This section looks for the pressure that brings the band gap of CdSe (zinc blende) to 0.53 eV within 0.01 eV. Each run is a PBEsol calculation in VASP. The settings we are able to run are 0, 1.5, 3 and 4.5 GPa, and no others.

At 0 GPa, our first calculation gives 0.47 eV. The first run used the setting at one end of the range, and its result was too low. That leaves only the settings on one side, so the next run uses 3 GPa, which gives 0.57 eV. A straight line through the last two runs reaches the target at about 1.8 GPa. The nearest setting available is 1.5 GPa, which gives 0.53 eV. This value is close enough to the target, and we stop after three runs.